# Dependence of the mean nearest-neighbour distance of KLaZr2O6 (I-42m) on biaxial strain in the (001) plane

The biaxial strain in the (001) plane at which the mean nearest-neighbour distance of KLaZr2O6 (I-42m) reaches 2.1878 Å, within 0.0020 Å, is determined from r2SCAN calculations performed with VASP. The accessible settings were limited to -2.4, -1.2, 0, +1.2 and +2.4 %, and no intermediate values were considered.

An initial run at 0 % yields 2.2029 Å.
-1.2 % was tried next, because the value so far was too high and stretching a crystal usually moves its atoms apart. It gave 2.1929 Å.
The last step went in the right direction but not far enough, so -2.4 % is tried next, giving 2.1841 Å.
No setting meets the tolerance. The neighbouring settings -2.4 % and -1.2 % give results either side of the target of 2.1878 Å, but neither lies close enough. The nearer is -2.4 %, with 2.1841 Å, and a straight line between the two results reaches 2.1878 Å at about -1.9 %.